We search 8 crystals that contain aluminium for an elastic constant C44 of 122.05 GPa, allowing 2.00 GPa. The elastic constant C44 of each candidate is computed separately with PET-OMAD-S in UPET.

The table lists the volume per atom for each candidate, taken from earlier calculations.

| candidate | volume per atom (Å³) |
|---|---|
| LaAl2N3 (P-3m1) | 11.0 |
| ZnAl4Pd (I422) | 15.8 |
| Al4As2PN (R3m) | 18.9 |
| Al2CS (R-3m) | 12.0 |
| MgAlSi (P4/nmm) | 17.8 |
| AlAgAu (R3m) | 16.4 |
| ScAl2InN4 (R-3m) | 10.1 |
| Ti2AlRu (P4/mmm) | 14.9 |

Among crystals that contain aluminium, a larger volume per atom has mostly gone with a lower elastic constant C44 in earlier results, and the search uses this as a guide.

The first result, for Al4As2PN, is 34.25 GPa. To raise the value, the next candidate has a smaller volume per atom. This is LaAl2N3 at 11.0 Å³, giving 69.49 GPa. This is too low, so the next candidate has a smaller volume per atom: ScAl2InN4, with 10.1 Å³. It gives 122.14 GPa. With this, the crystal that was looked for is found.